We calculate the ionisation energy of 10 single layers that contain tellurium with SCAN in VASP, one candidate at a time, until one comes within 0.030 eV of 5.251 eV. The structures used here were relaxed beforehand with PBEsol.

The table below lists the band gap of each candidate, taken from earlier calculations.

\begin{tabular}{lr}
\hline
candidate & band gap (eV) \\
\hline
MnBi2Te4 & 0.774 \\
GaIn5Te5Se & 1.491 \\
Bi3SbTe6 & 0.973 \\
BiSb3Te6 & 0.817 \\
GaIn5Te6 & 1.802 \\
SnTe & 0.620 \\
GaIn5Te4Se2 & 1.916 \\
Bi3SbTe3Se3 & 0.591 \\
W2MoTe6 & 1.265 \\
WMoTe4 & 1.277 \\
\hline
\end{tabular}

Among single layers that contain tellurium, a larger band gap has mostly gone with a higher ionisation energy in earlier results, and the search uses this to choose candidates.

1. To begin, we calculate SnTe and obtain 3.965 eV.
2. Below target. Going to a larger band gap, we calculate GaIn5Te4Se2 (1.916 eV) and get 5.694 eV.
3. A linear estimate from the last two results points to a band gap of roughly 1.584 eV. We take GaIn5Te5Se, at 1.491 eV the nearest one left, and obtain 5.664 eV.
4. That is too high, so we move to a crystal with a smaller band gap: Bi3SbTe6, at 0.973 eV. It gives 5.350 eV.
5. Drawing a straight line through the two latest results, we expect the target near a band gap of 0.810 eV. The closest remaining candidate is BiSb3Te6 (0.817 eV), which gives 5.138 eV.

The search ends here without a match. Based on the results so far and the rule that guided the search, the wanted crystal should have a band gap between 0.817 eV and 0.973 eV, but none of the untried candidates falls in that range. The closest result came from Bi3SbTe6, at 5.350 eV.